We searched for the pressure at which H5C5N3O (P-1) had a minimum direct gap of 2.50 eV, allowing a deviation of 0.02 eV. All runs used r2SCAN+D3(BJ) in the unnamed code. We could only run calculations at 0, 2, 4, 6 and 8 GPa, so we limited the search to these settings.

The first run, at 8 GPa, gave 2.22 eV. We had started at one end of the range, and the result there was already too low. Because no setting lay further out on that side, the search could only continue in the other direction. The next run used 6 GPa and returned 2.29 eV. A linear estimate from the last two runs put the target near 0.0 GPa. We used 0 GPa, the closest setting we could take, and obtained 2.66 eV. From the last two points, a straight line gave about 2.6 GPa for the target. The nearest available setting was 2 GPa. It gave 2.49 eV. The value lay within the tolerance, and the search was complete after four runs.